### Controlling the volume per atom of ZnCd3Se4 (Pm) with the strain along [100] under uniaxial stress

To find the strain along [100] under uniaxial stress at which ZnCd3Se4 (Pm) has a volume per atom of 26.71 Å³ (within 0.02 Å³), I ran Stillinger-Weber calculations in LAMMPS. We can run the calculations at 0, +0.8, +1.6 and +2.4 % and at no other setting.

Starting at 0 %, the result is 26.38 Å³. So far the value is too low. The next setting follows from the fact that stretching a crystal usually gives it more volume, which points to +1.6 %. Its result is 26.60 Å³. Drawing a straight line through the last two results gives roughly +2.40 %. The next run is at +2.4 %, the nearest available setting, and gives 26.71 Å³. That meets the target within the tolerance, and the search ends there.